Screening crystals that contain hydrogen for a given mean nearest-neighbour distance

The aim is to find which of 10 crystals that contain hydrogen has a mean nearest-neighbour distance of 1.805 Å, to within 0.040 Å. The mean nearest-neighbour distance is calculated for one candidate at a time with rev-vdW-DF2 in VASP.

For each candidate, the mean atomic mass is available in advance, as follows.

| candidate | structure | mean atomic mass (u) |
|---|---|---|
| SrGaSiH | P3m1 | 47 |
| FeAgH4 | Cmmm | 28 |
| NiH2O2 | C2/m | 19 |
| MgB2H8 | P-3m1 | 5 |
| Ge2H2O3 | R-3 | 28 |
| Si3H | P-3m1 | 21 |
| AlH2N | P3m1 | 11 |
| CuBiHN | R3m | 72 |
| CuSbH4 | Cmmm | 32 |
| H2O | C222_1 | 6 |

Earlier results for crystals that contain hydrogen show that those with a higher mean atomic mass mostly have a larger mean nearest-neighbour distance, and this guides the choice of candidates. A first calculation, for Ge2H2O3, returns 1.626 Å. Since the result is below the target, CuSbH4 is chosen next for its higher mean atomic mass of 32 u. Its result is 1.756 Å. With the value below the target, a candidate with a higher mean atomic mass is needed, and SrGaSiH (47 u) gives 2.113 Å. The search ends without a match. Judging by the results so far and the rule used to guide the search, the sought crystal should have a mean atomic mass between 32 u and 47 u, yet none of the untried candidates falls within that range. The closest result was that of CuSbH4, at 1.756 Å.